### The minimum direct gap of crystals of four elements: a screening study

Which of 11 crystals of four elements has a minimum direct gap of 1.2 eV, within 0.1 eV? The minimum direct gap is calculated with LDA in VASP 6.6.1, one candidate at a time.

Values of mean nearest-neighbour distance for all candidates are available from previous calculations:

| candidate | structure | mean nearest-neighbour distance (Å) |
|---|---|---|
| LaYTa2O8 | P2 | 1.983 |
| AlGa2InP4 | Cm | 2.362 |
| BaCaZr2O6 | Fm-3m | 2.229 |
| Y2HfSiO7 | Cm | 1.840 |
| CsPbBr2Cl | P4/mmm | 3.063 |
| HfAl2PbO6 | R32 | 1.950 |
| BaCaTi2O6 | I-42m | 2.076 |
| Sc2GeSnO7 | Cm | 1.866 |
| SrTi2PbO6 | P4/mmm | 2.094 |
| BaBiClO2 | Cmcm | 2.478 |
| Y6InBN8 | C2/m | 2.054 |

In earlier results for crystals of four elements, the minimum direct gap is mostly smaller when the mean nearest-neighbour distance is larger. This relation is used to select the next candidate.

For SrTi2PbO6, the first candidate, the minimum direct gap comes out as 2.0 eV.

The value lies above the target, so AlGa2InP4, whose mean nearest-neighbour distance is larger at 2.362 Å, is calculated next. It gives 1.2 eV.

AlGa2InP4 meets the target with 1.2 eV, after two runs.